The question here is which biaxial strain in the (0001) plane brings the density of ZnCdO2 (P3m1) to 6.20 g/cm³, within 0.01 g/cm³. We answer it with PET-OMat-S+D3(BJ) calculations in UPET 0.3.1. Runs are possible at -1.5, -0.75, 0, +0.75 and +1.5 %, and at no other settings.

The search opens at 0 %, with a result of 6.10 g/cm³.

With the current value too low, we can use a simple physical fact. Stretching a crystal usually lowers its density. Following this, the search moves to -0.75 % and obtains 6.15 g/cm³.

The linear estimate from the last two runs is about -1.50 %. The nearest setting to that is -1.5 %, and the run there gives 6.20 g/cm³.

With this result inside the tolerance, the search is complete after three runs.